**BiSbTe2Se (R3m): finding the biaxial strain in the (0001) plane that gives the wanted density**

The task is to find the biaxial strain in the (0001) plane that brings the density of BiSbTe2Se (R3m) to 7.044 g/cm³, within 0.009 g/cm³. Calculations with PET-OMat-S+D3(BJ) in UPET 0.3.1 answer it. We restrict the search to 0, +1.2, +2.4 and +3.6 %, since the setup allows runs at these settings only.

At 0 %, the first calculation yields 7.212 g/cm³. The last run leaves the value too high. It is known that stretching a crystal usually lowers its density. Accordingly, the next run takes +2.4 %, giving 7.064 g/cm³. Still short of the target, we push further to +3.6 %, which gives 7.038 g/cm³. This lies within the tolerance, and the search closes after three runs. An interpolation between the runs puts the exact value of 7.044 g/cm³ at about +3.32 %.